# Finding the pressure that gives TiCu (WC type) a specified lattice parameter c

This problem asks for the pressure that brings the lattice parameter c of TiCu (WC type) to 4.5122 Å, within 0.0010 Å. Each run is an r2SCAN calculation in VASP. Calculations can be carried out only at the following settings: 0, 1.5, 3 and 4.5 GPa.

The initial calculation at 0 GPa yields 4.5221 Å. The result so far is too high, and since pressure usually shortens the lattice parameters, the setting 1.5 GPa is the appropriate next step. It gives 4.5118 Å.

The result agrees with the target of 4.5122 Å within the tolerance, so the search is complete after two runs. An interpolation between the runs places the exact value of 4.5122 Å at about 1.44 GPa.